**SiSn (P-3m1): strain along [11-20] under uniaxial stress required for a given transverse strain**

The aim was to find the strain along [11-20] under uniaxial stress at which the transverse strain of SiSn (P-3m1) reached 0.6 %, within 0.1 %. This was determined by calculations with GFN1-xTB in tblite 0.8.0. Only the settings -2, -1, +1 and +2 % were open to calculation.

The search began at +2 %, where the calculation gave −0.7 %. It was known that a crystal that is stretched in one direction usually shrinks across it. As the value was too low, −1 % was chosen next, and it gave 0.3 %.

From the last two runs, a linear estimate placed the target at roughly −1.9 %. The nearest setting available was −2 %, which gave 0.6 %. With this value inside the tolerance, the search was complete after three runs.